Goal: a volume per atom of 36.0 Å³, within 0.7 Å³, among 13 crystals of space group P6_3/mmc. Method: PBE in VASP 6.6.1, applied to one candidate after another. The candidates and their known mean atomic mass:

| candidate | mean atomic mass (u) |
|---|---|
| Be2Se3 | 51 |
| Sn2F | 85 |
| RbPt3 | 168 |
| PrW2I2 | 152 |
| Ta3F | 140 |
| GeSe2 | 77 |
| Sr2Hf | 118 |
| ZnSbO2 | 55 |
| Dy2H | 109 |
| Ca3TlRh | 86 |
| YZr3 | 91 |
| BSe | 45 |
| TlH | 103 |

Earlier results for crystals of space group P6_3/mmc show a trend. Those with a higher mean atomic mass mostly have a larger volume per atom. We use this to guide the choice.

We start with Ca3TlRh. The result is 30.3 Å³.

Below the target, so we move to a higher mean atomic mass. Sr2Hf (118 u) yields 36.4 Å³.

That crystal meets the target of 36.0 Å³. The search ends after two runs.